Runs with PBE0-1/3 in the unnamed code were carried out on Lu2Si2O7 (C2/m) to find the pressure that gives a lattice parameter a of 6.662 Å, within 0.003 Å. For this question, results can be obtained at 0, 4, 8, 12 and 16 GPa only.

A first run was made at 0 GPa, giving 6.750 Å. With the value so far being too high, the search is moved towards 4 GPa, because pressure usually shortens the lattice parameters. This run gives 6.716 Å.

According to a straight line through the last two points, the target lies at about 10.4 GPa. A run at the nearest setting, 12 GPa, yielded 6.668 Å. The next run was made further along, at 16 GPa, because the last step had not gone far enough. It gave 6.653 Å. With 12 GPa, the closest result of 6.668 Å is obtained, but it is not within the tolerance. The target of 6.662 Å is enclosed by the results for the neighbouring settings 12 GPa and 16 GPa. If a straight line is drawn between these two results, the target is reached at about 13.6 GPa.